The question for GaInSbP (R3m) is which strain along [0001] under uniaxial stress puts its transverse strain at 0.18 %, allowing 0.03 % either way. We find out with revPBE+D3 calculations in GPAW. Only the settings -1.6, -0.8, +0.8 and +1.6 % were available for the calculations.

We start at -1.6 %, which gives 0.34 %.

The value so far is too high. Since a crystal that is stretched in one direction usually shrinks across it, the next setting should lie on the side that corrects this, so we try +0.8 %, which gives -0.15 %.

A straight line through the last two runs reaches the target at about -0.82 %. The nearest available setting is -0.8 %, which gives 0.16 %.

With this result inside the tolerance, we can stop the search.